Among 13 crystals that contain tin, we look for one whose band gap comes to 3.53 eV within 0.09 eV, calculating the band gap with vdW-DF in SIESTA for one candidate after another.

Earlier calculations provide the formation energy for every candidate, as collected below.

\begin{tabular}{lr}
\hline
candidate & formation energy (eV/atom) \\
\hline
SnSiO4 (C2) & -2.096 \\
Ir5Sn7 (I4mm) & -0.099 \\
Ba2SrTi2SnO9 (Cmmm) & -3.053 \\
Zr2HfSnO8 (P-42m) & -3.088 \\
Si2SnO6 (C2) & -2.221 \\
Ge2SnO6 (C2) & -1.444 \\
SrHf2SnO6 (Amm2) & -3.258 \\
HfSn3O8 (P-42m) & -1.995 \\
CaHf2SnO6 (Amm2) & -3.210 \\
ZrHfSn2O8 (P222) & -2.539 \\
Hf2SnPbO6 (Amm2) & -2.822 \\
SiGeSnO6 (P1) & -1.824 \\
BaTiSnPbO6 (Imm2) & -2.427 \\
\hline
\end{tabular}

Earlier results for crystals that contain tin show that those with a higher formation energy mostly have a smaller band gap. This guides the choice among the candidates.

A first calculation, for SiGeSnO6, gives 2.46 eV. This is too low, so a crystal with a lower formation energy comes next: Hf2SnPbO6, whose formation energy is -2.822 eV/atom. It gives 2.50 eV. The value is below the target, and the next candidate is therefore SrHf2SnO6, whose formation energy of -3.258 eV/atom is lower. Its result is 3.46 eV. This meets the target 3.53 eV within the tolerance, and the search among the crystals concludes after three runs.